What biaxial strain in the (001) plane puts the mean nearest-neighbour distance of FeCo2Ni (Cmmm) at 2.4843 Å? Within 0.0010 Å is good enough. We try settings one by one with PBE in VASP. The choices are -1.5, -1, -0.5 and 0 %. Those are the only settings we can run.

First run: 0 %. Result: 2.4880 Å. So far the value is too high. We know that stretching a crystal usually moves its atoms apart. So the next setting is -0.5 %. It gives 2.4849 Å. That is inside the tolerance. We end the search after two runs.